Searching crystals of space group R-3m for a chosen minimum direct gap

Among 9 crystals of space group R-3m, we look for one with a minimum direct gap of 0.69 eV, within 0.10 eV. The minimum direct gap is calculated with PBE+D3(BJ) using GPAW, for one candidate after another. Before these calculations, the structures had been relaxed with another method, PBEsol.

Each candidate's mean atomic mass is known in advance. The values are as follows.

\begin{tabular}{lr}
\hline
candidate & mean atomic mass (u) \\
\hline
RbKCl2 & 48.9 \\
Cu3AuO2 & 69.9 \\
Cu3AgO2 & 55.1 \\
Ge3Sn3N8 & 49.0 \\
MgZnO2 & 30.4 \\
SiGe5N8 & 35.9 \\
KCu3O2 & 43.6 \\
LiSbTe2 & 96.0 \\
Cs4MgAs2Cl12 & 59.5 \\
\hline
\end{tabular}

Earlier results for crystals of space group R-3m show that those with a higher mean atomic mass mostly have a smaller minimum direct gap, and this guides the choice of candidates.

1. For the first candidate, MgZnO2, the minimum direct gap is 3.00 eV.
2. This is above the target. A higher mean atomic mass should help. Cs4MgAs2Cl12 has a mean atomic mass of 59.5 u, and its result is 3.18 eV.
3. The rule of thumb does not hold for Cs4MgAs2Cl12, whose result lies further from the target. Clearly more than the mean atomic mass counts here, and we continue. Since the value is too high, LiSbTe2 is taken next for its higher mean atomic mass of 96.0 u. The result is 0.73 eV.

That is close enough to 0.69 eV, and the search ends with this crystal.